A screen of crystals that contain palladium by shear modulus

This brief searches 11 crystals that contain palladium for one whose shear modulus is 78.88 GPa, to within 2.00 GPa. Each candidate is calculated in turn with MEAM, using LAMMPS.

Earlier calculations give the mean nearest-neighbour distance for every candidate, as shown in the table.

\begin{tabular}{lrr}
\hline
candidate & structure & mean nearest-neighbour distance (Å) \\
\hline
NiPd & P4mm & 2.59 \\
Co7Pd3 & P3m1 & 2.53 \\
Ni2Pd & I4/mmm & 2.54 \\
NiPd5 & P-3m1 & 2.68 \\
Ni3Pd & Cu3Au type & 2.58 \\
Co4Pd & Cmcm & 2.48 \\
Co5Pd3 & P-6m2 & 2.53 \\
Pd4Mo & I4/m & 2.75 \\
Co3Pd2 & C2/m & 2.58 \\
FePd & P3m1 & 2.60 \\
Ni5Pd3 & P2/m & 2.58 \\
\hline
\end{tabular}

Within crystals that contain palladium, those with a larger mean nearest-neighbour distance have mostly shown a lower shear modulus in earlier results, and this guides the search. We start with NiPd, which gives 65.81 GPa. The result lies below the target. The next candidate therefore has a smaller mean nearest-neighbour distance: Co7Pd3, at 2.53 Å, which gives 94.57 GPa. Since the value is too high, we turn to Ni3Pd, with a larger mean nearest-neighbour distance of 2.58 Å. The result is 78.47 GPa. This is the crystal that was sought, and no further candidates need to be checked.